## A target elastic constant C44 among crystals of space group P4/mmm that contain tin

Using MACE 0.3.16 with MACE-MPA-0, we calculate the elastic constant C44 of 11 crystals of space group P4/mmm that contain tin one at a time until one comes within 3 GPa of 37 GPa. Each candidate's volume per atom has been calculated before, and the values are gathered here.

\begin{tabular}{lr}
\hline
candidate & volume per atom (Å³) \\
\hline
CsSnI2Cl & 44.6 \\
ScPtSn2 & 20.5 \\
Ge3SnTeSe3 & 25.1 \\
TiSnPb2O6 & 13.2 \\
SrSn2PbO6 & 13.9 \\
Ba3Hf2SnO9 & 14.8 \\
Ba2CeSnO6 & 16.2 \\
Ba2Zr3SnO9 & 15.2 \\
Ba2ZrSnS6 & 25.8 \\
NiIrSn4 & 21.3 \\
Ba3HfSn2O9 & 14.7 \\
\hline
\end{tabular}

Looking at earlier results for crystals of space group P4/mmm that contain tin, a larger volume per atom usually comes with a lower elastic constant C44. The search makes use of this.

Starting with CsSnI2Cl, the calculation gives 6 GPa.

Too low, so a smaller volume per atom is called for. The next choice is Ba2ZrSnS6, at 25.8 Å³, and it yields 22 GPa.

That is too low, so we turn to a crystal with a smaller volume per atom: NiIrSn4, whose volume per atom is 21.3 Å³. It gives 23 GPa.

Since the result is below the target, the next candidate should have a smaller volume per atom. We pick Ba2CeSnO6 (16.2 Å³), which gives 54 GPa.

A straight line through the last two results puts the target at a volume per atom of about 19.0 Å³. Of the remaining candidates, ScPtSn2 (20.5 Å³) comes closest, and it gives 28 GPa.

Where does this leave the search? Judging by the results and the rule used to choose candidates, the wanted volume per atom lies between 16.2 Å³ and 20.5 Å³. None of the remaining candidates sits in that window, so the search ends after five runs. The best we found was 28 GPa for ScPtSn2.